Out of 12 crystals that contain aluminium, we look for one with a band gap of 3.21 eV, within 0.10 eV, and compute the band gap one candidate at a time with r2SCAN in GPAW. We take the crystal structures as relaxed beforehand with rev-vdW-DF2, and compute everything here on top of them.

The table gives the mean atomic mass of each candidate, which we know from the start:

\begin{tabular}{lrr}
\hline
candidate & structure & mean atomic mass (u) \\
\hline
Al2Ge2S5 & P-3m1 & 40 \\
Al2B2AsN3 & Pmm2 & 24 \\
Al2B2SbN3 & Pmm2 & 30 \\
AlGe2SbS5 & P3m1 & 50 \\
Al3B5N8 & Pmm2 & 15 \\
AlGe2SbTe5 & P3m1 & 104 \\
Al2Ge2Se5 & P-3m1 & 66 \\
Al2B2PN3 & Pmm2 & 19 \\
AlBN2 & P-3m1 & 16 \\
AlN & P6\_3/mmc & 20 \\
AlInTeSe & P3m1 & 87 \\
AlBN2 & P-62m & 16 \\
\hline
\end{tabular}

If we look at earlier results for crystals that contain aluminium, a higher mean atomic mass mostly comes with a smaller band gap. We choose the next candidate with that in mind.

First up is AlBN2 (P-62m). It comes out at 3.05 eV. The result is below the target, so we go for a lower mean atomic mass. With Al3B5N8, at 15 u, we get 3.15 eV. So this is the crystal we are looking for, and we stop after two runs.